Which of 11 crystals of space group P3m1 has a maximum zone-centre phonon frequency without LO shift of 267.1 cm⁻¹, to within 6.0 cm⁻¹? To answer this, candidates are calculated one after another with PET-OMat-S+D3(BJ), using UPET 0.3.1. The table below gives the known mean atomic mass for every candidate.

| candidate | mean atomic mass (u) |
|---|---|
| Al3As2P | 43.63 |
| GeSn4Se5S5 | 73.51 |
| Hg3TeS2 | 132.25 |
| Zn3CdSe2S2 | 66.33 |
| Cd3HgSeS3 | 89.12 |
| GaIn2Sb2As | 102.97 |
| ZnHg2SeS2 | 101.61 |
| HgPbTe2 | 165.75 |
| CaZn2SeS2 | 52.32 |
| MgZnCd2Te4 | 103.11 |
| Hf3SeS5 | 86.08 |

The choice among the candidates draws on earlier results for crystals of space group P3m1, in which those with a higher mean atomic mass mostly have a lower maximum zone-centre phonon frequency without LO shift.

The search started from CaZn2SeS2, for which the calculated maximum zone-centre phonon frequency without LO shift is 352.4 cm⁻¹. The result lies above the target. Accordingly, Cd3HgSeS3 was selected, whose mean atomic mass of 89.12 u is higher. Its calculation yielded 289.0 cm⁻¹. The last two results, taken on a straight line, point to a mean atomic mass of approximately 101.83 u. This is best matched among the remaining crystals by ZnHg2SeS2, with 101.61 u. The result was 287.5 cm⁻¹. Since the value exceeds the target, the next candidate was chosen with a higher mean atomic mass. This is MgZnCd2Te4, at 103.11 u, and the result was 275.6 cm⁻¹. As the value is too high, the search moved to a higher mean atomic mass, taking Hg3TeS2 (132.25 u). The outcome was 268.1 cm⁻¹. As this agrees with the target of 267.1 cm⁻¹, the crystal in question is the one sought, found after five runs.